Finding the pressure that gives Ag2PSe (R-3m) a set density

The task was to find the pressure that brought the density of Ag2PSe (R-3m) to 7.73 g/cm³, within 0.02 g/cm³. Calculations were done with PBEsol in VASP. The available runs covered 0, 2.5, 5 and 7.5 GPa and no other settings.

We started at 0 GPa, which gave 7.38 g/cm³.

So far the value had been too low. As pressure raises the density, the search continued at 5 GPa, where the result was 7.72 g/cm³.

The value was within the tolerance, which ended the search.